## Screening crystals that contain silicon by minimum direct gap

The target is a minimum direct gap of 4.7 eV, with a tolerance of 0.2 eV, among 11 crystals that contain silicon. Each candidate is calculated separately with r2SCAN in VASP 6.6.1. These runs start from structures that had already been relaxed with PBEsol.

Every candidate has a known mean atomic mass, shown in the following table.

| candidate | structure | mean atomic mass (u) |
|---|---|---|
| Si3Ge7 | Imm2 | 59.3 |
| SiCO4 | C222_1 | 17.3 |
| Si9Ge | Cm | 32.5 |
| SiGe3 | Pmn2_1 | 61.5 |
| MgSiSb2 | Pna2_1 | 74.0 |
| Si2SnCO8 | P3m1 | 26.2 |
| Hf2SiGeO8 | I-4 | 48.8 |
| ZrSiO4 | F-43m | 30.6 |
| La2ZnSiO6 | P4/mmm | 46.7 |
| Hf2SiGeO8 | Cmmm | 48.8 |
| Li2BeSiO4 | Pc | 14.4 |

Earlier results for crystals that contain silicon show that those with a higher mean atomic mass mostly have a smaller minimum direct gap. That guides the choice of the next candidate.

The search begins with SiCO4, which gives 7.3 eV. The result is above the target, so I moved to a crystal with a higher mean atomic mass, namely Si9Ge at 32.5 u. It gives 1.1 eV. Linearly, the last two results point to a mean atomic mass near 23.7 u. The next candidate is Si2SnCO8, whose mean atomic mass of 26.2 u is nearest, and it gives 3.4 eV. After three runs, the search ends without a match. Going by the results so far and the rule that guided the search, the crystal we want should have a mean atomic mass between 17.3 u and 26.2 u, but none of the untried candidates falls in that window. The closest result was that of Si2SnCO8, at 3.4 eV.